Question: at which biaxial strain in the (001) plane does the strain normal to the plane of SrCu2Sb2 (P4/nmm) reach 0.48 %, within 0.09 %? Calculations with PET-OMAD-S in UPET answer it. Runs are possible only at -1, -0.5, +0.5 and +1 %.

Starting at +1 %, the calculation returns −1.00 %. The current result is too low. It is known that a crystal that is stretched in a plane usually gets thinner across it. This points to +0.5 %, which gives −0.50 %. By a straight line through the two latest runs, the target falls at about −0.48 %. The closest setting, −0.5 %, yields 0.46 %. This meets the target of 0.48 % within the tolerance, and the search stops.

The table below lists all runs in the order in which they were made.

```
strain (%)	normal strain (%)
1	-1.00
0.5	-0.50
-0.5	0.46
```